We search among 15 crystals that contain antimony for one with an effective electron mass of 0.31 mₑ. A difference of 0.02 mₑ is allowed. Each candidate is calculated in turn with r2SCAN+rVV10 in VASP. The crystal structures were relaxed beforehand with PBE.

For each candidate, earlier calculations provide the band gap. The following table collects them.

\begin{tabular}{lr}
\hline
candidate & band gap (eV) \\
\hline
KNa2SbCl6 (P4/m) & 1.33 \\
LaScSb2O6 (R3m) & 3.67 \\
CsK3Ag2BiSb (Pm) & 1.13 \\
Mg6BiSbAs2 (Fmm2) & 0.47 \\
ScPb2SbO6 (Fm-3m) & 3.17 \\
Cs2K2Ag2BiSb (Pm) & 1.21 \\
Al12SbAsP10 (Amm2) & 1.16 \\
K4Ag2BiSb (Amm2) & 1.29 \\
Zr2Rh2BiSb (R3m) & 1.17 \\
Al6Sb3As2P (Cm) & 0.77 \\
Cs3KAg2BiSb (Pm) & 1.18 \\
Cs4Ag2BiSb (Amm2) & 1.20 \\
KNa2SbBr6 (P4/m) & 0.91 \\
KNa2SbI6 (P4/m) & 0.42 \\
Al6Sb3AsP2 (Cm) & 0.76 \\
\hline
\end{tabular}

Earlier results for crystals that contain antimony show a pattern. Those with a larger band gap mostly have a larger effective electron mass. We use this to choose the next candidate. The first candidate is Cs3KAg2BiSb. Its effective electron mass comes out as 0.24 mₑ. This lies below the target. So we move to a larger band gap. KNa2SbCl6 has 1.33 eV and gives 0.25 mₑ. The result is too low. A crystal with a larger band gap should help. We choose ScPb2SbO6, at 3.17 eV, and get 0.31 mₑ. This is the crystal we want. It took three runs to find it.